At which share of Si replaced by Hf does the effective hole mass of Si3SnO8 (Immm) reach 1.65 mₑ, within 0.03 mₑ? This is answered by calculations with PBE in the unnamed plane-wave code. The admissible settings are 0, 33.3, 66.7 and 100 %, and no values between them are computed.

The first run, at 0 %, gives 1.40 mₑ. Since the first run sat at the end of the available range and fell short of the target, the remaining candidates all lie on one side. 33.3 % is taken next and yields 1.67 mₑ. The target is reached within the tolerance after two runs, and the search ends here.